To find which of 13 films with (110) faces reaches an ionisation energy of 6.3 eV within 0.1 eV, calculations with r2SCAN in VASP are made candidate by candidate. Before these calculations, the structures were relaxed with another method, PBE.

Listed below is the band gap of each candidate, taken from earlier calculations.

```
candidate      crystal structure              film  band gap (eV)
KCl(110)               CsCl type            16.3 Å          5.056
SiS2(110)                  I-42d            12.0 Å          2.791
AlCuS2(110)                I-42d             9.4 Å          1.723
MgHfN2(110)                I-42d             8.6 Å          1.637
Sc3In2N5(110)             I4/mmm             4.6 Å          0.791
InSb(110)            zinc blende             4.7 Å          1.266
SiGe(110)            zinc blende  15.8 Å, H-capped          1.150
CaV2O6(110)                 C2/m             3.5 Å          2.919
HfSiO4(110)             I4_1/amd            11.7 Å          5.053
CdSiAs2(110)               I-42d             4.2 Å          1.234
BaCl2(110)              fluorite             7.7 Å          5.308
PbS(110)               rock salt             4.3 Å          2.070
GdO(110)             zinc blende             7.6 Å          0.420
```

For films with (110) faces, earlier results indicate that the ionisation energy is mostly higher where the band gap is larger. The search uses this as a guide.

First comes KCl(110), with an ionisation energy of 5.9 eV. That is too low, so a crystal with a larger band gap comes next: BaCl2(110), whose band gap is 5.308 eV. It gives 6.3 eV. The crystal thus meets the target within the tolerance, and the search ended.